Identifying a crystal with a chosen work function among films with (100) faces that contain ruthenium

The work function is to be calculated, candidate by candidate, for 13 films with (100) faces that contain ruthenium until one matches 4.020 eV within 0.060 eV. All runs use PBE in Quantum ESPRESSO. Below, each candidate is given with its mean nearest-neighbour distance from prior calculations.

```
candidate	crystal structure	film	mean nearest-neighbour distance (Å)
RuWN(100)	P4/nmm	4.2 Å	2.01
Al4CuRu(100)	I422	12.0 Å	2.51
RbRuMoAs2(100)	I-4m2	3.9 Å	2.68
CoRuSi2(100)	P2_1	13.8 Å	2.32
Al2Ru(100)	I4/mmm	4.7 Å	2.58
CoNi3PtRu(100)	–	13 Å, Ru at the surface	2.51
RuMoN2(100)	Pnnm	9.9 Å	2.02
TiRuO4(100)	Cmmm	6.5 Å	1.89
Ta4NiRu(100)	I422	9.4 Å	2.58
RuW2Mo2(100)	–	13 Å, Ru at the surface	2.61
BaCuRuAs2(100)	I-4m2	6.2 Å	2.56
Rh4Ru3(100)	C2/m	4.5 Å	2.54
RuWO4(100)	Cmmm	10.2 Å	1.93
```

The choice of the next candidate follows a trend seen in earlier results for films with (100) faces that contain ruthenium: a larger mean nearest-neighbour distance mostly accompanies a smaller work function. The search begins with Al2Ru(100). Its calculated work function is 4.366 eV. To lower the result, the search moves to a larger mean nearest-neighbour distance with RbRuMoAs2(100) (2.68 Å), which gives 4.072 eV. With the target of 4.020 eV met, this crystal is the one sought, found after two runs.